**Searching among calcium vacancies for a given defect formation energy**

We look among 9 calcium vacancies for one with a defect formation energy of 2.15 eV, within 0.40 eV. The candidates are calculated one after the other with PBEsol, using VASP.

For each candidate, the outward shift of the neighbours is already known from previous calculations. These values are collected below.

```
candidate,crystal structure,defect,mean outward shift of neighbours (Å)
CaPd3O4,Pm-3n,"Ca vacancy, cell of 31 atoms",0.106
CaAl2,cubic Laves,"Ca vacancy, cell of 23 atoms",-0.018
CaF2,fluorite,"Ca vacancy, cell of 23 atoms",0.150
CaCdO2,P-4m2,"Ca vacancy, cell of 31 atoms",0.282
CaYPS,Pmmm,"Ca vacancy, −1.6% biaxial strain in the (100) plane, cell of 31 atoms",0.014
CaMnSi,P4/nmm,"Ca vacancy, cell of 23 atoms",-0.018
CaSeO4,I4_1/a,"Ca vacancy, cell of 23 atoms",0.037
SrCaCu2O4,P4/mmm,"Ca vacancy, cell of 31 atoms",0.131
Ca6GeSnO2,Fm-3m,"Ca vacancy, cell of 29 atoms",0.131
```

Earlier results for calcium vacancies show that those with a larger outward shift of the neighbours mostly have a higher defect formation energy. This guides the choice of the next candidate. The first candidate is the Ca vacancy in SrCaCu2O4, whose defect formation energy comes out as 7.63 eV. As the result lies above the target, the next choice is the Ca vacancy in CaYPS, with a smaller outward shift of the neighbours of 0.014 Å. It gives 5.71 eV. That is too high, so the next candidate is a crystal with a smaller outward shift of the neighbours: the Ca vacancy in CaAl2, whose outward shift of the neighbours is −0.018 Å. It gives 2.31 eV. This crystal meets the requirement, and the search is complete.